Finding the biaxial strain in the (110) plane that gives GaP (zinc blende) a chosen bulk modulus

At which biaxial strain in the (110) plane does the bulk modulus of GaP (zinc blende) reach 80 GPa? We allow a tolerance of 1 GPa and find the answer with PBEsol calculations in Quantum ESPRESSO. We cannot choose any setting we like here. The only ones we can run are -0.5, 0, +0.5 and +1 %.

We begin at 0 %. This first run gives 85 GPa. We are too high so far. A single run does not show which way to go, so a second run at −0.5 % is needed. It gives 87 GPa. The last two runs define a straight line, and that line reaches the target near +1.25 %. The closest setting on offer is +1 %. It gives 79 GPa. That result lies within the tolerance, and we can stop here. The search took three runs.